The volume per atom of Al4NiRu (I4/mmm) is to be brought to 16.198 Å³, with a tolerance of 0.020 Å³, by varying the biaxial strain in the (001) plane. All values are obtained from PET-OMat-S calculations in UPET. Calculations can be carried out at the following settings only: -1.5, -1, -0.5 and 0 %.

First, the calculation is carried out at -1.5 %. The result is 15.781 Å³.

It is known that stretching a crystal usually gives it more volume. With the current value too low, the setting is therefore moved to -1 %, and 15.907 Å³ is obtained.

Drawing a straight line through the two most recent results places the target at about +0.15 %. The calculation is carried out at 0 %, the setting closest to this, giving 16.185 Å³.

The result agrees with the target within the tolerance, so the search is stopped after three runs.